# Dependence of the minimum direct gap of KLiTa2O6 (Pmm2) on strain along [010] under uniaxial stress

Calculations with PBE in CP2K are used to determine the strain along [010] under uniaxial stress at which KLiTa2O6 (Pmm2) has a minimum direct gap of 2.234 eV, within 0.009 eV. Because the runs were restricted to -1.6, -0.8, 0, +0.8 and +1.6 %, intermediate settings are not considered here.

The search begins at -0.8 %, where the result is 2.321 eV. The value is too high. Since one run alone does not indicate the direction, a second calculation follows at +0.8 %, yielding 2.237 eV. That value is acceptable, and the search is complete.